The question was which of 12 crystals that contain carbon has a Young's modulus of 422.25 GPa, within 10.00 GPa. The Young's modulus had to be calculated with MACE-MPA-0 in MACE for one candidate at a time. The following table gives the volume per atom of the candidates, taken from earlier calculations.

```
candidate  structure  volume per atom (Å³)
Al6C3O2         R-3m                 12.11
ZrFeBC          P4mm                 10.92
Ge7C            Amm2                 20.19
Ta3SiC4        P-43m                 12.89
GePb4C3         Amm2                 21.81
TaMo2CN2        Amm2                 10.34
Zr4AlCdC2      P-6m2                 17.91
Hf4CN3         Pm-3m                 11.74
Mg3CO           Cmme                 14.02
Ta6C2N          P312                 13.82
Rb4AuRhC4      P-3m1                 26.67
NbWSiC        P4/mmm                 13.43
```

In earlier results for crystals that contain carbon, the volumes per atom and Young's moduli mostly move in opposite directions, a larger volume per atom going with a lower Young's modulus. I used this when choosing among the candidates. Starting with Ta3SiC4, I obtained a Young's modulus of 135.79 GPa. Since this falls short of the target, I turned to a crystal with a smaller volume per atom, namely TaMo2CN2 (10.34 Å³), and obtained 424.42 GPa. The search can stop here, as this crystal matches the target value, 422.25 GPa.